To find which of 11 crystals that contain aluminium has a bulk modulus of 251.5 GPa within 7.0 GPa, I calculated the bulk modulus for one candidate at a time with LDA in ABINIT 10.8.3.

Earlier calculations give the following volumes per atom for the candidates:

| candidate | structure | volume per atom (Å³) |
|---|---|---|
| Al3As2P | I-4m2 | 21.45 |
| Al2SbAs | P-4m2 | 25.21 |
| GaAlN2 | R-3m | 8.59 |
| Al2InAsP2 | I-4m2 | 22.19 |
| Al2GaAsP2 | I-4m2 | 20.57 |
| Al2BAsP2 | I-4m2 | 17.51 |
| NbAlO4 | Cmmm | 10.02 |
| ScAlN2 | R-3m | 9.47 |
| InAlN2 | R-3m | 10.13 |
| ScAl2N3 | I-4m2 | 11.32 |
| Al3SbAs2 | I-4m2 | 24.19 |

What helps in picking candidates is that, for crystals that contain aluminium, earlier results mostly pair a larger volume per atom with a lower bulk modulus. For Al2GaAsP2, the first one tried, the bulk modulus is 84.5 GPa. That is too low, so the next candidate should have a smaller volume per atom: GaAlN2, with 8.59 Å³. It gives 263.2 GPa. The linear estimate through the last two runs is a volume per atom near 9.37 Å³. The best match left is ScAlN2, with 9.47 Å³, giving 246.7 GPa. So this crystal is the one, found after three runs.